Question: at which biaxial strain in the (100) plane does the in-plane stress of SnSeS (P2_1/m) reach 0.882 GPa, within 0.200 GPa? I answer it with PBE+D3(BJ) calculations in VASP. I can only run the calculations at -1.6, -0.8, +0.8 and +1.6 %.

At −0.8 % the first run gives −1.055 GPa. The last result is too low, and more stretching needs more tensile stress. I therefore chose +1.6 % as the next setting. Result: 1.875 GPa. From a straight line through the last two runs the target should lie at about +0.79 %. At +0.8 %, the closest I can use, I get 0.977 GPa. The result matches the target of 0.882 GPa closely enough, so I end the search.